### Crystals of space group R3 screened for minimum direct gap

To identify a crystal with a minimum direct gap of 5.166 eV (tolerance 0.100 eV) among 8 crystals of space group R3, candidates were calculated sequentially with LDA in SIESTA.

Values of mean nearest-neighbour distance for each candidate, from earlier calculations, are listed below.

```
candidate   mean nearest-neighbour distance (Å)
Sc2GaInS6                                2.4675
YGa2InO6                                 1.9811
Sc2GaInSe6                               2.6073
TaNbAg2O6                                2.0265
Sc2GaInO6                                2.0022
Al3GaO6                                  1.8568
ScAlIn2O6                                1.9721
AlIn3O6                                  1.9810
```

Earlier results for crystals of space group R3 show that those with a larger mean nearest-neighbour distance mostly have a smaller minimum direct gap. This guides the choice of candidates.

Sc2GaInS6 is calculated first and gives 0.899 eV.

Too low. Moving to a smaller mean nearest-neighbour distance, the next run is Al3GaO6 (mean nearest-neighbour distance 1.8568 Å), with a result of 5.134 eV.

The crystal therefore matches the target, and no further candidates are needed.